## Finding the biaxial strain in the (001) plane at which Al2GeSe (I-42d) reaches the wanted minimum direct gap

We want to know at which biaxial strain in the (001) plane the minimum direct gap of Al2GeSe (I-42d) comes to 1.99 eV, give or take 0.01 eV. The calculations were done with DD-RSH-CAM in VASP. The structures used here come from an earlier relaxation with r2SCAN, not with the method used for these values. Keep in mind that we can run it at 0, +1, +2 and +3 %, and at no other setting.

The first run, at 0 %, gave 2.05 eV. The first run was at one end of the available settings, and its result came out too high. That leaves only the settings on one side, so the next run used +1 %, which gives 1.99 eV. This result is close enough to 1.99 eV, so no further runs are needed. The search took two runs in total.